Objective: find the pressure at which the mean nearest-neighbour distance of Ir (fcc) reaches 2.686 Å, within 0.001 Å. Method: PBEsol calculations in VASP 6.6.1. The set of permitted settings is 0, 4, 8 and 12 GPa. Runs outside this set are not possible.

Starting at 0 GPa, the calculation gives 2.711 Å. Pressure usually brings the atoms closer together. With the value too high, this points to 8 GPa as the next setting. Result: 2.694 Å. A straight line through the last two runs reaches the target at about 11.8 GPa. The nearest available setting is 12 GPa, which gives 2.686 Å. This is within tolerance of the target, and the search ends.